# Finding the share of Li replaced by Na at which LiF (rock salt) reaches the wanted band gap

At what share of Li replaced by Na does the band gap of LiF (rock salt) come to 10.15 eV, within 0.30 eV? The runs below, done with HSE06@PBE in GPAW 26.7.0, answer this. I should mention that the geometries were relaxed with PBEsol before these calculations were done. Keep in mind that we can run it at 0, 12.5, 62.5, 75 and 100 %, and at no other setting.

I started at 100 %, which gave 8.51 eV. Next comes 75 %, with a result of 8.89 eV. The reason for this choice is that the first run, at an end of the available settings, gave a value that was too low, which leaves only one side open. That step went the right way but not far enough, so the next run was at 62.5 %, further on. It gave 9.10 eV. Since the last step helped but didn't go far enough, I continued to 12.5 %. The result was 10.73 eV. The two neighbouring settings 12.5 % and 62.5 % give results on either side of 10.15 eV, and neither is within the tolerance. The better of them is 12.5 %, with 10.73 eV. A straight line between the two results meets the target at about 30 %, which falls between the available settings.